To find which of 12 films with (001) faces reaches an ionisation energy of 4.13 eV to within 0.20 eV, candidates were calculated in turn using PBE as implemented in GPAW. Before the calculations, the structures were relaxed with r2SCAN.

The band gap of each candidate is known from earlier calculations and is listed in the following table.

```
candidate    crystal structure    film  band gap (eV)
MgSe(001)            rock salt  16.3 Å           1.91
MgF2(001)                 Pa-3   7.4 Å           5.64
SnSe(001)            rock salt   9.0 Å           0.30
SiGeO4(001)                 C2  19.0 Å           3.17
NaH(001)             rock salt  12.0 Å           3.31
CsI3(001)                 Pnma  15.1 Å           1.93
Ag4WO4(001)             I4/mmm   9.7 Å           1.41
MgS(001)             rock salt  15.5 Å           2.84
InCl(001)                 Cmcm  13.4 Å           1.76
AuTeI(001)              P2_1/c  10.7 Å           0.96
NaIO4(001)              I4_1/a  14.7 Å           2.41
ZrGeO4(001)             I4_1/a  10.5 Å           3.88
```

For films with (001) faces, earlier calculations indicate that the ionisation energy is mostly higher where the band gap is larger. The search made use of this.

For AuTeI(001), the first crystal calculated, the ionisation energy is 5.67 eV. This is too high, so a crystal with a smaller band gap is taken next: SnSe(001), with a band gap of 0.30 eV. It gives 3.97 eV. Its result meets the target of 4.13 eV within the tolerance, which identifies it as the crystal sought.